Screening crystals of space group P4/mmm to match a target formation energy

Which of 12 crystals of space group P4/mmm had a formation energy of -1.001 eV/atom, within 0.080 eV/atom? To find out, we calculated the formation energy of one candidate at a time, using PBEsol in GPAW 26.7.0.

For each candidate, the mean nearest-neighbour distance was available from earlier calculations, and we gathered these values into the table below.

```
candidate  mean nearest-neighbour distance (Å)
Ta3Pt5W2                                 2.763
RbKZn2F6                                 2.202
InTlAs2                                  2.861
KLaSn2Te6                                3.101
HfVN2                                    2.172
HfTaN2                                   2.219
TaAlRu2                                  2.647
Nb2AgRu                                  2.744
HfNbN2                                   2.220
LuTaGe2O6                                2.131
ZnPd                                     2.628
ZrHfSe4                                  2.806
```

Our choice was guided by earlier results for crystals of space group P4/mmm. In those, a larger mean nearest-neighbour distance had mostly come with a higher formation energy.

Our first calculation was for KLaSn2Te6, which gave -0.532 eV/atom. The result was above the target. We therefore picked ZrHfSe4, with a smaller mean nearest-neighbour distance of 2.806 Å, and got -1.010 eV/atom. Since this matched the target of -1.001 eV/atom closely enough, we had found the crystal we wanted.